Among 12 crystals of space group R-3m, one with a longitudinal speed of sound within 0.20 km/s of 5.17 km/s is sought. Calculations are performed with PET-OMat-S in UPET for a single candidate at a time.

For all candidates, the mean atomic mass is available in advance, as shown below.

| candidate | mean atomic mass (u) |
|---|---|
| Y4Se3 | 85 |
| AuAsO2 | 76 |
| ScVAs2 | 61 |
| Mg3AlSi8 | 27 |
| Al4CoRh | 45 |
| NbCrN2 | 43 |
| SiSn4 | 101 |
| LiBiS2 | 70 |
| PdRuSi4 | 53 |
| ZrHf5N8 | 78 |
| Co2Ni2Pd | 68 |
| TiAlC2 | 25 |

In earlier results for crystals of space group R-3m, the crystals with a higher mean atomic mass mostly have a lower longitudinal speed of sound. The search makes use of this.

The first candidate is Al4CoRh, with a calculated longitudinal speed of sound of 5.90 km/s.

The value is above the target. A higher mean atomic mass is therefore sought, and PdRuSi4 (53 u) is calculated next, giving 5.48 km/s.

A straight line through the last two results puts the target at a mean atomic mass of about 59 u. Of the remaining candidates, ScVAs2 comes closest, at 61 u, and gives 5.16 km/s.

The search among the crystals is therefore complete, with this crystal meeting the target of 5.17 km/s.